Using PET-MAD-S 1.6 in UPET 0.3.1, we search for the strain along [11-20] under uniaxial stress at which the volume per atom of SiO2 (P3_221) lies within 0.01 Å³ of 12.73 Å³. We are restricted to the settings -1, 0, +1 and +2 %, and no other runs can be performed.

Our first run is made at 0 %, and it gives 12.65 Å³. At this stage the value is too low. It is known that stretching a crystal usually gives it more volume, and so the setting +2 % should bring the value closer to the target. The run gives 12.82 Å³.

A linear estimate from the last two points puts the target at roughly +0.9 %, so the next run is at +1 %, the nearest setting we can use. It yields 12.74 Å³. This meets the target: at +1 % the value is 12.74 Å³, after three runs in all.